This search looks for the strain along [100] under uniaxial stress at which the band gap of YTaSi2O8 (I-4m2) equals 3.286 eV, to within 0.005 eV. All runs are done with PBE in CP2K. The search is limited to the settings -2, -1, 0, +1 and +2 %, since runs are possible there and nowhere else.

The first setting is 0 %, and it gives 3.327 eV.

That is too high. One run does not show which way to go, so a second run is made at -2 %. It gives 3.380 eV.

A linear estimate from the last two runs points to about +1.5 %. The closest setting on offer is +2 %. It gives 3.274 eV.

The results at 0 % and +2 % bracket the target. The next run is at +1 %, in between, and gives 3.301 eV.

The target of 3.286 eV lies between the results for +1 % and +2 %, which are neighbouring settings. Neither result is within the tolerance. The closer one is +2 %, with 3.274 eV. A straight line between the two results reaches the target at about +1.6 %.